For MoP (WC type), the biaxial strain in the (0001) plane is sought at which its density of states near the Fermi level comes to 0.378 states/eV per atom, within 0.005 states/eV per atom, by means of PBE calculations performed with PySCF. Calculations are available only at -2, -1, 0, +1 and +2 %, so the answer can be given only in terms of these settings.

At 0 %, the initial run produces 0.401 states/eV per atom. The value lies above the target, but one run alone cannot show which way to go, and a second run at +2 % therefore follows. It gives 0.458 states/eV per atom. From a straight line through the last two results, the target should be reached at about -0.8 %, and the run at the nearest available setting, -1 %, yields 0.380 states/eV per atom. No further calculation is required, as this result already lies within the tolerance.